Goal: a volume per atom of 12.013 Å³ for SiO2 (P3_221), within 0.100 Å³, by varying the pressure. All runs use PBE in the unnamed plane-wave code. Calculations can be run at 0, 1.5, 3 and 6 GPa and at no other settings.

The search starts at 0 GPa with a result of 13.370 Å³. The current value is too high. Since pressure lowers the volume per atom, the next run uses 1.5 GPa, which gives 12.820 Å³. The last two runs give a linear estimate of about 3.7 GPa, so the next run is at 3 GPa, the nearest available setting. It gives 12.384 Å³. The last step went the right way but not far enough, so the next run is at 6 GPa, further on. It gives 11.711 Å³. The search ends without a match: the results for 3 GPa and 6 GPa, adjacent settings, lie on either side of 12.013 Å³, yet both miss the tolerance. 6 GPa comes closest, giving 11.711 Å³. Interpolating linearly between them gives about 4.7 GPa.